The question is at which share of Si replaced by Sn the volume per atom of SiC (zinc blende) reaches 13.6 Å³, to within 0.3 Å³. Calculations with VASP at the r2SCAN level are used to answer it. Calculations are, however, available only at 0, 25, 50, 75 and 100 %, so the answer must be drawn from these settings alone.

A first calculation at 25 % produces 11.6 Å³.

As the value is below the target and the direction is not yet known, a second point is taken at 75 %, giving 14.4 Å³.

Drawing a straight line through the two most recent results, one expects the target at roughly 61 %. At 50 %, the nearest available setting, the value is 12.9 Å³.

Between the neighbouring settings 50 % and 75 % the result passes through the target of 13.6 Å³, but neither setting brings it within the tolerance. The nearest result is that of 50 %, namely 12.9 Å³. Interpolating linearly, the target would be reached at approximately 62 %.